At which biaxial strain in the (0001) plane does the density of MgZn3O4 (P3m1) reach 5.092 g/cm³, within 0.004 g/cm³? We answer this with rigid-ion Morse calculations in LAMMPS. You can only run the calculation at the following settings: -1.6, -0.8, 0, +0.8 and +1.6 %.

At 0 %, the first calculation gives 5.031 g/cm³.

The current value is too low. We know that stretching a crystal usually lowers its density. That points to -1.6 % as the next setting, and it gives 5.090 g/cm³. This lies within the tolerance of the target, so no further runs are needed.